**Selecting from crystals of space group P3m1 by band gap**

Using CP2K with PBE, candidates from 10 crystals of space group P3m1 are calculated one by one until one has a band gap of 1.199 eV within 0.050 eV. Relaxation of the structures had been done with PBEsol ahead of these runs.

Each candidate's mean atomic mass is known in advance and listed below.

```
candidate   mean atomic mass (u)
ZrSi5Ge3C3                  40.5
CoHgSeO                     88.6
Ga2AsP                      61.3
ZnCdHgS3                    79.1
InNiAuSn                   122.3
ScGa2InN4                   44.4
Al2InN3                     35.1
ZrWC                        95.7
Cd6Te5Se                   116.0
InNiAu                     123.5
```

For crystals of space group P3m1, a higher mean atomic mass has mostly gone with a smaller band gap in earlier results. The choice is guided by that.

For InNiAu, the first candidate, the band gap is 0.000 eV. With the value too low, ZrSi5Ge3C3 is tried next for its lower mean atomic mass of 40.5 u. Result: 0.000 eV. That is too low, so a crystal with a lower mean atomic mass is next: Al2InN3, whose mean atomic mass is 35.1 u. It gives 1.194 eV. With a result matching 1.199 eV, this crystal is the one looked for. It took three runs.